**Finding a crystal with a set density of states near the Fermi level among crystals of space group P4/mmm**

Using r2SCAN+D3(BJ) in VASP, calculate the density of states near the Fermi level of 9 crystals of space group P4/mmm one by one until one comes to 0.10 states/eV per atom within 0.01 states/eV per atom. Each candidate's mean atomic mass, known beforehand, is listed below.

| candidate | mean atomic mass (u) |
|---|---|
| GaInTe2 | 109.94 |
| GaInSe2 | 85.62 |
| HgPbF6 | 65.22 |
| CsLaPb2O6 | 78.22 |
| GaInS2 | 62.17 |
| HgSnF6 | 54.16 |
| HgGeF6 | 48.40 |
| HgSiF6 | 42.83 |
| ScAuO2 | 68.48 |

For crystals of space group P4/mmm, a higher mean atomic mass has mostly gone with a higher density of states near the Fermi level in earlier results. This guides the choice here.

The first crystal calculated is CsLaPb2O6, giving 0.22 states/eV per atom. Going to a lower mean atomic mass because the value is too high: GaInS2, mean atomic mass 62.17 u, result 0.33 states/eV per atom. The result for GaInS2 moved away from the target, against the rule of thumb, so mean atomic mass is not all that counts. Carrying on. Result above target. Next candidate HgGeF6, whose mean atomic mass of 48.40 u is lower. It gives 0.10 states/eV per atom. This crystal meets the target of 0.10 states/eV per atom. Search ended after three runs.